**Finding the thickness of a film with (10-10) faces that gives ZnS (wurtzite) a set minimum direct gap**

The question is which thickness of a film with (10-10) faces brings the minimum direct gap of ZnS (wurtzite) to 2.315 eV, within 0.006 eV. Each run uses PBE+D3 in VASP. The geometries come from an earlier relaxation with PBEsol. The search is limited to runs at 6.6, 9.8, 13.1 and 16.4 Å.

Starting at 6.6 Å gives 2.445 eV.

The first run used the extreme setting and gave a value that is too high, so only settings on one side remain. The next is 13.1 Å, which gives 2.334 eV.

Right direction, too short a step. The next run, at 16.4 Å, gives 2.318 eV.

That is close enough to 2.315 eV, within tolerance, so no further run is made.